**A crystal with a chosen elastic constant C11 among crystals that contain carbon**

Which of 10 crystals that contain carbon has an elastic constant C11 of 104 GPa, within 20 GPa? We calculate the elastic constant C11 for one candidate at a time, using MACE-MPA-0 in MACE.

Below is the formation energy of each candidate. These numbers are from earlier calculations.

| candidate | structure | formation energy (eV/atom) |
|---|---|---|
| Ta2Nb2VC5 | R3m | -0.5400 |
| TaGaGeC | P3m1 | 0.2019 |
| TiCrC2 | P4/mmm | -0.4027 |
| Zr3CN2 | I4/mmm | -1.5180 |
| Ge5Pb2C | P3m1 | 0.5374 |
| HfMoC | P3m1 | -0.4487 |
| MnMoCS | P-6m2 | -0.1708 |
| HfWMoC2 | R3m | -0.2454 |
| VW4C5 | P-6m2 | -0.1522 |
| VCrCN | P4/mmm | -0.4777 |

I used a trend from earlier results for crystals that contain carbon. In these, a higher formation energy mostly comes with a lower elastic constant C11. For MnMoCS, the first candidate, we get 198 GPa. The value is too high, so the next crystal needs a higher formation energy. We try TaGaGeC (0.2019 eV/atom) and get 116 GPa. That matches the target of 104 GPa within the tolerance. The search ends with this crystal.